Among 12 single layers, which has an ionisation energy of 4.583 eV? We accept a deviation of 0.100 eV. The ionisation energy comes from HSEsol calculations in VASP 6.6.1, one candidate at a time. All crystal structures had been relaxed with PBEsol before these calculations.

Earlier calculations give the band gap of each candidate:

| candidate | band gap (eV) |
|---|---|
| In2S3 | 2.652 |
| Si5C3 | 1.991 |
| CaZnBr4 | 4.688 |
| NiI2O8 | 2.930 |
| Ga2SeS | 3.062 |
| Hf4PtSnS12 | 2.101 |
| Y2MgH8 | 3.895 |
| Zr2SeS3 | 1.425 |
| Hf2SnS6 | 1.825 |
| ZnCl2 | 6.179 |
| Ge4Se3S | 1.405 |
| SnO | 3.288 |

For single layers, earlier results show that a larger band gap mostly goes with a higher ionisation energy. This guides the choice.

First comes Si5C3, with a result of 5.171 eV. That is too high. So we take a crystal with a smaller band gap: Zr2SeS3, at 1.425 eV. It gives 6.570 eV. The rule of thumb failed for Zr2SeS3. Its result is further from the target, so band gap is not the whole story. The search continues. Since the value is too high, the next candidate has a smaller band gap. That is Ge4Se3S, with 1.405 eV. Its result is 4.546 eV. The target was 4.583 eV, and this crystal meets it. We stop after three runs.